To find which of 10 crystals that contain phosphorus reaches a band gap of 1.06 eV to within 0.06 eV, candidates were calculated in turn using revPBE+D3(BJ) as implemented in CP2K. The table below lists the candidates together with their formation energy, taken from earlier calculations.

\begin{tabular}{lrr}
\hline
candidate & structure & formation energy (eV/atom) \\
\hline
Ga2AsP & Cm & -0.34 \\
Al3B2As3P2 & Imm2 & -0.12 \\
GaAlP2 & Cm & -0.50 \\
In3SbPN & P3m1 & 0.18 \\
Al3Ga2As3P2 & Imm2 & -0.40 \\
Ga4InAs3P2 & R3m & -0.29 \\
Ge2SnPbAs2P2 & Cm & 0.02 \\
AlIn2AsP2 & Cm & -0.26 \\
Al3As2P & P3m1 & -0.44 \\
GeSnAsP & Cm & -0.02 \\
\hline
\end{tabular}

The choice was guided by earlier results for crystals that contain phosphorus, in which a higher formation energy usually accompanied a smaller band gap. The initial candidate, Al3As2P, has a calculated band gap of 1.46 eV. Since the value exceeds the target, the next candidate is Ga4InAs3P2, whose formation energy is higher at -0.29 eV/atom. Its result is 0.65 eV. A linear estimate from the two latest results places the target near a formation energy of -0.37 eV/atom. The nearest remaining crystal is Ga2AsP (-0.34 eV/atom), which yields 1.07 eV. This crystal is therefore the one that was sought, and the search ended there.